**Finding the biaxial strain in the (100) plane that gives GeSnTeSe (Pmc2_1) the density I want**

The aim is to locate the biaxial strain in the (100) plane for which the density of GeSnTeSe (Pmc2_1) comes to 5.77 g/cm³ within 0.02 g/cm³, using rev-vdW-DF2 in VASP. The choice is restricted to -2, -1, 0, +1 and +2 %, since those are the only settings at which runs can be made.

Starting at 0 %, the calculation yields 5.95 g/cm³.
Because stretching a crystal usually lowers its density, a result that is too high points toward +2 %. Running that setting gives 5.78 g/cm³.
That meets the target: at +2 % the value is 5.78 g/cm³, after two runs in total.